# A target density among crystals of space group C2

Out of 8 crystals of space group C2, we want the one with a density of 18.124 g/cm³, within 0.100 g/cm³. Candidates are calculated in turn with MACE-MPA-0, using MACE. We already have the mean atomic mass of each candidate, shown below.

```
candidate,mean atomic mass (u)
MgGe2SnO7,36
TiTa2Si4Ge2,74
Y2TaNbO8,48
MgZn4CdTe6,97
AgAu2Pt3,181
MgZn3Cd2O6,45
Na2AlGaSi4O12,22
YSc2Al2InN6,36
```

We can use what is known for crystals of space group C2. In earlier results, those with a higher mean atomic mass mostly had a higher density, so that is how we pick.

Starting with MgGe2SnO7, we get 4.797 g/cm³. The result falls short, so we pick AgAu2Pt3, whose mean atomic mass is higher at 181 u. We get 18.064 g/cm³. So this crystal is the one we were looking for.